I wanted to find the strain along [100] under uniaxial stress at which the mean nearest-neighbour distance of Si3Sn (P-4m2) reaches 2.442 Å, within 0.001 Å, using PET-OMat-S calculations in UPET. The available settings are limited to -2.4, -1.6, -0.8 and 0 %, and I have no runs at any other value.

I began with a run at 0 %, which gave 2.452 Å. The value so far is too high. Since stretching a crystal usually moves its atoms apart, I moved to -1.6 %, which gave 2.442 Å. The result lies within the tolerance of the target, so no further runs are needed.